There are 10 crystals of space group I-4m2 that contain arsenic to choose from, and the one wanted has an elastic constant C13 of 65.03 GPa, to within 0.70 GPa. Its elastic constant C13 is found by calculations with PBEsol in the unnamed code, done for one candidate after another. The table below lists the formation energy of each candidate, taken from earlier calculations.

```
candidate    formation energy (eV/atom)
LuScAs2O8                       −2.3568
In2CuAsSe2                      −0.3239
Al2CuAsTe2                      −0.3272
Al2InAs2P                       −0.3760
Ga2AgAsSe2                      −0.3568
SrNiAgAs2                       −0.4881
Al2CuAsSe2                      −0.5337
Al2CuAsS2                       −0.6694
In2CuAsS2                       −0.3762
AlGa2In2As5                     −0.2741
```

Earlier results for crystals of space group I-4m2 that contain arsenic show that those with a higher formation energy mostly have a lower value of the elastic constant C13. This was used to guide the choice of candidates.

1. Al2CuAsS2 is calculated first, with a result of 66.39 GPa.
2. Since the result is above the target, a crystal with a higher formation energy is chosen next. This is SrNiAgAs2, whose formation energy is −0.4881 eV/atom, and it gives 64.92 GPa.

The result is within the tolerance, which means this crystal is the answer, found after two runs.